Suppose we need a crystal with a density of 9.989 g/cm³, within 0.100 g/cm³, from a set of 8 crystals that contain hafnium. Calculations with r2SCAN in VASP 6.6.1 are done for one candidate after another.

We already know the mean atomic mass of every candidate, as the table below shows.

```
candidate	structure	mean atomic mass (u)
HfTi3O8	Cm	37.51
HfNbAlC	P3m1	77.60
HfSi2SnO8	Imm2	40.11
HfTaIr6	P4/mmm	189.09
Hf2GeO6	P-3m1	58.40
La4HfTi3O14	R-3m	50.08
Hf2Ti2AlN3	P6_3/mmc	65.21
HfSiO4	P2_1/c	45.10
```

Earlier results for crystals that contain hafnium show that those with a higher mean atomic mass mostly have a higher density. This guides the choice of the next candidate. A first calculation for HfTi3O8 yields a density of 5.164 g/cm³. That falls short, so a crystal with a higher mean atomic mass is next. For HfNbAlC, with a mean atomic mass of 77.60 u, we find 8.349 g/cm³. The result is too low. Following the rule of thumb, we pick HfTaIr6, which has a higher mean atomic mass of 189.09 u, and obtain 20.804 g/cm³. A search of this kind can end without a result, and this one did. The rule that steered the search, together with the values already obtained, places the wanted mean atomic mass between 77.60 u and 189.09 u. None of the remaining candidates lies in that interval, and the closest result, 8.349 g/cm³, belonged to HfNbAlC.